At which pressure does the volume per atom of ZrSnTe (P4/nmm) come to 23.29 Å³, within 0.03 Å³? Calculations with PBEsol, carried out in the unnamed plane-wave code, are used to answer this. The settings for which runs can be made are limited to 0, 0.3, 0.7, 1.5 and 3 GPa. Values between or beyond these cannot be calculated.

At 0.3 GPa, the first calculation yields 23.58 Å³. It is known that pressure lowers the volume per atom. As the value so far is too high, the next setting lies on the side this indicates, and the run at 0.7 GPa gives 23.48 Å³.

A straight line through the last two runs reaches the target at about 1.46 GPa. The nearest available setting is 1.5 GPa, which gives 23.29 Å³. This result is acceptable within the tolerance, which ends the search.